Which strain along [100] under uniaxial stress gives B2SbAs (Cm) a minimum direct gap of 0.492 eV, within 0.008 eV? We answer this with WC calculations in SIESTA. We restrict the search to 0, +1, +2 and +3 %, since these are the only settings at which a run is possible.

We start with 0 % and obtain 0.658 eV. Our first choice is the setting at one end of the range, and the result is too high. Only one side is left to search. We continue with +2 %, which gives 0.560 eV. We fit a straight line to the last two runs and read off about +3.4 %. The run at +3 %, nearest to that, gives 0.497 eV. We are now within the tolerance, so no further run is needed. The search takes three runs in total.